Adjusting the biaxial strain in the (11-20) plane to reach a target effective electron mass in Tl9Sb2AsS9 (P3m1)

For Tl9Sb2AsS9 (P3m1), an effective electron mass of 0.62 mₑ is wanted, with a tolerance of 0.01 mₑ. The biaxial strain in the (11-20) plane is changed from run to run, and the effective electron mass is calculated each time with PBE in GPAW. For this question, the settings at which runs can be carried out are 0, +1, +2 and +3 %, and no others.

At 0 %, the first run gives 0.56 mₑ. The search was started at an extreme setting, and the result came out too low. Only one direction is left open. With +1 %, the next run yields 0.59 mₑ. By a linear estimate through the last two points, about +2.0 % would be needed. The run is therefore made at +2 %, the nearest available setting, and gives 0.62 mₑ. The required accuracy has been reached, and the search is finished with three runs.